**Locating a target band gap within crystals that contain thallium**

PBE0@PBE calculations in GPAW are used to identify, among 9 crystals that contain thallium, a crystal whose band gap equals 1.33 eV within 0.10 eV. One candidate is calculated at a time. The crystal structures were not relaxed in these calculations but taken from a prior relaxation with PBEsol. For every candidate, the mean atomic mass is already available and is listed below.

| candidate | mean atomic mass (u) |
|---|---|
| TlPO3 (P-42_1c) | 56.67 |
| CsTlP2S6 (Imm2) | 59.16 |
| NaTlSb2S4 (C2/m) | 74.89 |
| NaTlF2 (R-3m) | 66.34 |
| GaTlTeSe (Fmmm) | 120.17 |
| NaTlO2 (R-3m) | 64.84 |
| GaInTl2F6 (Fm-3m) | 70.73 |
| Y2Tl2Te3S (Cm) | 125.18 |
| NaTlSb2Se4 (C2/m) | 98.35 |

Candidates are selected on the basis that, for crystals that contain thallium, earlier results mostly link a higher mean atomic mass with a smaller band gap.

1. The search begins with TlPO3, for which a band gap of 5.18 eV is calculated.
2. A higher mean atomic mass is sought next because the value is too high, and GaTlTeSe, with a mean atomic mass of 120.17 u, gives 1.31 eV.

This result is within the tolerance, so this crystal was identified as the one sought.